At which share of Cl replaced by Br does the lattice parameter a of CdCl2 (R-3m) come to 3.9256 Å, within 0.0070 Å? I tried to answer this with PBE+D3(BJ) calculations in the unnamed code. The settings available to me were limited to 0, 33.3, 50, 83.3 and 100 %.

At 100 %, the result is 3.9977 Å. At the edge of the available range, the first setting gives a value above the target. The search is thus restricted to one side. Setting 83.3 % is tried next and yields 3.9733 Å. By a straight line through the last two points, the target should lie around 51 %. At 50 %, the nearest setting, the result is 3.9257 Å. That result lies within the tolerance, so three runs were all it took.